The change in volume per atom of ZnSO4 (F-43m) is to be brought to -3.416 %, within 0.200 %, by adjusting the pressure. Each setting is calculated with PBEsol using VASP 6.6.1. Calculations are available only at the following settings: 1.5, 3, 4.5 and 6 GPa.

The search begins at 6 GPa, which gives -6.332 %. The search proceeds to 3 GPa and obtains -3.468 %. This follows from the first run, made at the edge of the range, having returned too low a value, which left only one side to explore. This value is acceptable, being within the tolerance, and the search concludes with two runs in all.